### Pressure and the volume per atom of MgO (wurtzite)

The task is to find the pressure at which the volume per atom of MgO (wurtzite) reaches 10.86 Å³, within 0.04 Å³. Rigid-ion Morse calculations in LAMMPS provide the answer. We can run calculations only at 0, 1.5, 3, 4.5 and 6 GPa.

The first run, at 0 GPa, gives 12.06 Å³. The current result is too high, and pressure lowers the volume per atom. The search therefore tries 1.5 GPa next and obtains 11.18 Å³. Progress is in the right direction but insufficient, so we push on to 4.5 GPa. This gives 10.96 Å³. A straight line through the last two runs reaches the target at about 5.9 GPa. The nearest available setting is 6 GPa, which gives 10.85 Å³. That meets the target of 10.86 Å³ within the tolerance, and the search stops.